The question is which of 14 films with (11-20) faces has an ionisation energy of 6.81 eV, within 0.10 eV. The ionisation energy is calculated with PBEsol in Quantum ESPRESSO, one candidate at a time.

Previous calculations provide the band gap for all candidates, as follows:

```
candidate          crystal structure             film  band gap (eV)
Na2PdC2(11-20)                 P-3m1            8.9 Å            0.6
Ga4InSb5(11-20)                  R3m            4.4 Å            0.9
Cd3HgTe3Se(11-20)                R3m           11.3 Å            1.0
Ag2IBr(11-20)                    R3m            8.9 Å            1.7
SiGe2Sn(11-20)                  P3m1  8.2 Å, H-capped            1.3
HfSiC2(11-20)                    R3m           11.5 Å            0.5
CdHg2S3(11-20)                  P3m1            8.3 Å            0.9
Pb5Te2Se2S(11-20)                R3m            8.8 Å            1.0
In3As2N(11-20)                  P3m1            4.0 Å            1.4
Al2GaP3(11-20)                  P3m1            9.7 Å            0.9
GaCuS2(11-20)                   P3m1            7.5 Å            1.0
MgSnO3(11-20)                    R-3            7.9 Å            1.4
TiZnO3(11-20)                    R-3            5.1 Å            2.8
ZnHgSeS(11-20)                  P3m1            4.0 Å            1.9
```

The choice of candidates rests on earlier results for films with (11-20) faces: those with a larger band gap mostly have a higher ionisation energy.

CdHg2S3(11-20) comes first. The calculation gives 5.67 eV.

That is too low, so the next candidate has a larger band gap: Ag2IBr(11-20), at 1.7 eV. It gives 5.89 eV.

Below the target. ZnHgSeS(11-20) has a larger band gap, 1.9 eV, and gives 5.75 eV.

Contrary to expectation from band gap, the result for ZnHgSeS(11-20) lies further from the target. The search continues with another candidate. Since the value is too low, the next choice is TiZnO3(11-20), whose band gap is larger at 2.8 eV. The result is 6.87 eV.

That meets the target of 6.81 eV, and the search stops after four runs.